The exercise asked which of 15 films with (001) faces had an electron affinity of 2.19 eV, within 0.10 eV. The electron affinity was calculated with PBE in VASP, one candidate at a time.

The table below lists the mean nearest-neighbour distance of each candidate, taken from earlier calculations.

```
candidate      crystal structure    film  mean nearest-neighbour distance (Å)
TeO2(001)             P2_12_12_1   8.8 Å                               1.8820
MgTiO3(001)                 C2/m  11.8 Å                               1.9133
Ga2Ge2O7(001)               C2/c   4.6 Å                               1.7730
ScTaO4(001)                 P2/c   7.7 Å                               1.9374
CsCl(001)              rock salt   7.1 Å                               3.4491
GeSnO4(001)               P2_1/c   7.5 Å                               1.9020
CdSb4(001)                P2_1/c   4.5 Å                               2.8274
ZnP2O6(001)                 C2/c   9.5 Å                               1.5770
NaBiSe2(001)               Fd-3m  12.1 Å                               2.8669
Hf5Te4(001)                 I4/m   3.8 Å                               2.8232
HfTiO4(001)               P2_1/c   5.2 Å                               1.8658
NaBr(001)              rock salt  15.1 Å                               2.9821
SiGeO4(001)               P2_1/c   7.1 Å                               1.7089
ZrTiO4(001)                 P2_1   5.1 Å                               1.9424
SrCuO2(001)                 Cmcm   8.0 Å                               2.0438
```

The choice was guided by earlier results for films with (001) faces: among them, a larger mean nearest-neighbour distance mostly came with a smaller electron affinity. The search started with Hf5Te4(001). Its electron affinity was 3.73 eV. Being too high, the result led to the choice of CsCl(001), a crystal with a larger mean nearest-neighbour distance of 3.4491 Å, which yielded 1.14 eV. Drawing a straight line through the last two results, we estimated that the target lay at a mean nearest-neighbour distance of about 3.1954 Å. The closest remaining candidate was NaBr(001) (2.9821 Å), which gave 2.24 eV. The value was close enough to 2.19 eV, and the search stopped with this crystal.